**Identification of a crystal of prescribed density among crystals that contain carbon**

To find which of 12 crystals that contain carbon has a density of 4.1 g/cm³ within 0.3 g/cm³, calculations with PBEsol in VASP 6.6.1 were carried out candidate by candidate.

The mean atomic mass of each candidate is already known and is listed below.

```
candidate   structure  mean atomic mass (u)
Si4Ge2SnC3      I-4m2                  41.2
CaC2             C2/c                  21.4
V2W3C5          P-6m2                  71.3
Ti2NbC2N         I4mm                  37.8
VWC2             P3m1                  64.7
TiSiC2          P-4m2                  25.0
CuCNO             R3m                  26.4
Si3C              R3m                  24.1
Ti4Ge3C            Pm                  52.7
Mn6ZnAlC2      P4/mmm                  44.6
Si7Ge3C4         Imm2                  33.0
Ge2Sn5C3          R3m                  77.5
```

For crystals that contain carbon, earlier results indicate that the density is mostly higher where the mean atomic mass is higher. This was taken into account when the candidates were chosen.

The first candidate is CaC2, whose density was calculated as 2.3 g/cm³. As the value fell short of the target, Si7Ge3C4, whose mean atomic mass is higher at 33.0 u, was calculated next and gave 3.9 g/cm³. The result matches the target of 4.1 g/cm³, and the search among the crystals was ended.